Selection among crystals of two elements by density

The task is to find, among 12 crystals of two elements, one with a density within 0.300 g/cm³ of 1.361 g/cm³. Each candidate requires a separate PBE calculation in VASP.

Known mean atomic mass of the candidates:

| candidate | structure | mean atomic mass (u) |
|---|---|---|
| SnSe | Pnma | 98.84 |
| Mg4Se | P6/mmm | 35.24 |
| Si5O | P-6m2 | 26.07 |
| PdGe | P4/nmm | 89.53 |
| GaAs3 | ReO3 type | 73.62 |
| Lu2Al | antifluorite | 125.64 |
| Li3Si | P6_3/mcm | 12.23 |
| W3N4 | Pm-3m | 86.79 |
| Tl2Pb | antifluorite | 205.32 |
| CoC3 | Cu3Au type | 23.74 |
| RuSe3 | P6_3/mmc | 84.50 |
| PbI7 | Fm-3m | 136.94 |

In earlier results for crystals of two elements, the density mostly rises with the mean atomic mass: a higher mean atomic mass goes with a higher density. The candidates are chosen accordingly.

Starting with PbI7, the calculated density is 6.345 g/cm³.

The result exceeds the target. The next candidate has a lower mean atomic mass: GaAs3 (73.62 u), giving 3.956 g/cm³.

The value is above the target, which calls for a lower mean atomic mass. Mg4Se, at 35.24 u, gives 1.672 g/cm³.

From a straight line through the two latest results, the mean atomic mass sought is about 30.01 u, so Si5O, whose mean atomic mass of 26.07 u is nearest among those remaining, is calculated next. It gives 3.361 g/cm³.

Contrary to the guide, Si5O moves the result away from the target. The mean atomic mass is therefore not the only factor, and the search goes on. Since the value lies above the target, Li3Si is chosen for its lower mean atomic mass of 12.23 u. It yields 1.365 g/cm³.

This crystal is the one sought, and the search ends after five runs.